The task is to find, among 11 crystals of space group R-3m, one whose elastic constant C12 is 54.4 GPa, within 6.0 GPa. Candidates are calculated one after another with MACE-MPA-0 in MACE 0.3.16. The table below lists the volume per atom for each candidate, taken from earlier calculations.

| candidate | volume per atom (Å³) |
|---|---|
| Cs5AuSb2 | 46.30 |
| Fe3Ni2 | 11.68 |
| MgZn4O5 | 10.08 |
| YScIn2N4 | 13.06 |
| Li7AuO4 | 13.30 |
| Sc3In2N5 | 12.05 |
| Ga2TeS | 22.55 |
| TaNbCo4 | 12.77 |
| Cd3BiO8 | 18.76 |
| Zr2Hf2NbO10 | 11.05 |
| Zr2V3N5 | 10.14 |

For crystals of space group R-3m, earlier results show that the elastic constant C12 is mostly lower where the volume per atom is larger. We let this guide the search. For Cs5AuSb2, the first crystal calculated, the elastic constant C12 is 11.1 GPa. Because the result is too low, Ga2TeS is calculated next. Its volume per atom of 22.55 Å³ is smaller, and it yields 52.1 GPa. Ga2TeS meets the target with 52.1 GPa, after two runs.